At which thickness of a film with (110) faces does the electron affinity of AlAs (zinc blende) reach 4.459 eV, within 0.003 eV? This was determined by PBEsol calculations in GPAW 26.7.0. The available settings are limited to 4, 8, 12.1 and 16.1 Å.

A first calculation at 12.1 Å gives a value of 4.450 eV.

A second run at 16.1 Å is needed to find the direction, since the value so far is too low. It returns 4.458 eV. This result is close enough to the target, within the stated tolerance, and the search ends at this point.